For CoCuAgSn (F-43m), the pressure is sought that gives a Fermi velocity of 4.746 ×10⁵ m/s, with a tolerance of 0.010 ×10⁵ m/s. All runs use WC in FLEUR MaX-R8.1. No relaxation was performed at this stage. The structures had already been relaxed with PBEsol. The available settings are limited to 0, 2.5, 5, 7.5 and 10 GPa, and each run uses one of these.

Run 1, at 0 GPa, gives 4.583 ×10⁵ m/s. Since the result at the extreme setting was already too low, the search continues on the one remaining side with 2.5 GPa, which gives 4.667 ×10⁵ m/s.

A straight line through the last two runs reaches the target at about 4.9 GPa. The nearest available setting is 5 GPa, which gives 4.741 ×10⁵ m/s. This meets the target of 4.746 ×10⁵ m/s: at 5 GPa the result is 4.741 ×10⁵ m/s, after three runs in all.